## Finding the strain along [0001] under uniaxial stress that gives MgCd3O4 (P3m1) a chosen uniaxial stress

At what strain along [0001] under uniaxial stress does the uniaxial stress of MgCd3O4 (P3m1) reach -0.561 GPa, within 0.070 GPa? We answer this with calculations using LDA in VASP. Only the following settings are available for runs: -1, -0.5, +0.5 and +1 %.

We begin at +0.5 % and obtain 0.395 GPa. Our current result is too high. We know that more stretching needs more tensile stress, and this tells us to move to -0.5 %. There the value is -0.358 GPa.

The linear estimate from the last two runs is about -0.77 %. The nearest setting we can use is -1 %, and it yields -0.688 GPa. The available settings -1 % and -0.5 % are neighbours, and the target of -0.561 GPa lies between their results, yet neither result is within the tolerance. The closest of the two is -1 %, with -0.688 GPa. A straight line between the two results reaches the target at about -0.81 %.